The task is to determine at which biaxial strain in the (001) plane the strain normal to the plane of SiGeO4 (Cmmm) comes to -1.05 % within 0.10 %. Each run is a PBE+D3(BJ) calculation in VASP 6.6.1. The setting cannot be varied freely here, because results can be obtained at -2, -1, +1 and +2 % and at no other values.

Starting at -2 %, we find 1.25 %.

So far the value is too high. Since a crystal that is stretched in a plane usually gets thinner across it, the next setting should lie on the side that corrects this, and we therefore try +1 %, which gives -0.56 %.

If the last two results are joined by a straight line, the target falls at about +1.8 %. We calculate at +2 %, the available setting nearest to it, and get -1.07 %.

Since this is close enough to the target of -1.05 %, no further runs are needed.